This search aims to find the biaxial strain in the (001) plane at which NaHO (P2_1/m) attains a band gap of 3.04 eV, to within 0.01 eV, using PBEsol calculations in the unnamed plane-wave code. Only the settings -2, -1, 0, +1 and +2 % were available for the calculations, and any answer must be drawn from them.

Starting at 0 %, the calculation returns 3.00 eV. The value is too low. Because one run cannot indicate the direction, a second one at +2 % is needed, and it gives 2.94 eV. Following a linear estimate of about −1.3 % from the last two runs, we take the closest available setting, −1 %, which gives 3.02 eV. A linear estimate from the last two runs points to about −1.8 %, so we run at −2 %, the closest available setting, and obtain 3.04 eV. That is close enough to the target of 3.04 eV, and the search is complete after four runs.